We are looking for a mean nearest-neighbour distance of 1.63 Å, within 0.04 Å, among 12 crystals that contain germanium. The mean nearest-neighbour distance is calculated for one crystal at a time, with r2SCAN in the unnamed code. To guide the choice, we use the mean atomic mass, which is known for all candidates:

```
candidate	structure	mean atomic mass (u)
Si7Ge	Amm2	33.65
Si3GeSn2N8	Pm	36.17
AgGeBO4	I-4	36.47
Si4Ge3Sn4C5	Pm	54.07
Cs4GeSnICl11	Cm	68.88
Si2GeSn	P3m1	61.88
Si3GeO8	P-4m2	23.74
Hf2Co4SiGe3	Amm2	83.87
AlInSiGeO7	P1	32.23
Sc4Au4Ge3Sn	P-43m	108.69
Zn4Si3GeO12	R3	30.52
Zn2GeO3	P6_3mc	41.90
```

For crystals that contain germanium, earlier results show the mean atomic mass and the mean nearest-neighbour distance mostly rising together, so a higher mean atomic mass suggests a larger mean nearest-neighbour distance. That guides our choice. Our first calculation is for Si3GeSn2N8, and it gives a mean nearest-neighbour distance of 1.79 Å. Too high a result points to a lower mean atomic mass, and Si3GeO8, at 23.74 u, is calculated next, yielding 1.61 Å. The result is close enough, so the search can stop here with this crystal.